A crystal with a volume per atom of 13.7 Å³, within 0.4 Å³, was searched for among 12 crystals that contain scandium. To this end, the volume per atom was computed with VASP 6.6.1, using PBEsol, for one candidate at a time. The mean atomic mass of each candidate, which is already known, is listed in the following table.

| candidate | structure | mean atomic mass (u) |
|---|---|---|
| ScIn3Cu4O8 | C2/m | 48 |
| YScSi2O7 | C2/c | 27 |
| YScH6O6 | P-6 | 17 |
| Sc2AlInN4 | R3m | 36 |
| PrScZnAg | P4mm | 90 |
| La2ScAlO6 | Pm | 45 |
| Sc3AlCd2O8 | R-3m | 37 |
| Sc2PdPtSb2 | P-4m2 | 106 |
| ScInSi2O7 | C2/c | 30 |
| Sc4AlIn3N8 | Pm | 41 |
| Sc2AlInN4 | P2/m | 36 |
| ScTaSn2O6 | Amm2 | 56 |

Among crystals that contain scandium, a higher mean atomic mass has been found in earlier results to go mostly with a larger volume per atom, and the selection was guided accordingly.

1. A value of 10.9 Å³ was obtained for the first candidate, Sc2AlInN4 (P2/m).
2. Since the value fell short of the target, ScTaSn2O6, with a higher mean atomic mass of 56 u, was calculated next, yielding 13.6 Å³.

With this value, the crystal sought was found, and no further candidates were examined.